The question addressed was at which share of La replaced by Y the density of LaCuO2 (R-3m) attains 5.374 g/cm³, within 0.020 g/cm³. It was answered by r2SCAN calculations performed with the unnamed code. For this search, computations are limited to the settings 0, 33.3, 66.7 and 100 %.

Initially, 33.3 % was used, and 5.280 g/cm³ was obtained. With the value below the target and only one run available, a second point was required. At 0 %, 5.380 g/cm³ was obtained.

The tolerance is met, and the search is concluded with two runs in total. Interpolation between the runs places the exact target of 5.374 g/cm³ at about 2.0 %.